Among 9 crystals of space group P3m1, we search for one with a band gap of 1.138 eV within 0.100 eV, calculating each candidate separately with G0W0@LDA in ABINIT. Before these calculations, the structures were relaxed with a different method, PBEsol. Below, the table lists the mean atomic mass of each candidate, which is already known.

| candidate | mean atomic mass (u) |
|---|---|
| GaAlAs2 | 61.64 |
| Al3Sb2P | 59.24 |
| AlBN2 | 16.45 |
| Al2InAs3 | 65.59 |
| CdZnS2 | 60.48 |
| GaAlP2 | 39.66 |
| GaAlN2 | 31.18 |
| YAlGaN3 | 37.94 |
| Al3SbAs2 | 58.76 |

Earlier results for crystals of space group P3m1 show that those with a higher mean atomic mass mostly have a smaller band gap. This was used to guide the choice of the next candidate. For the first candidate, GaAlAs2, the result is 1.252 eV. This is too high, so a crystal with a higher mean atomic mass is next: Al2InAs3, whose mean atomic mass is 65.59 u. It gives 1.175 eV. This crystal is therefore the one the search was looking for.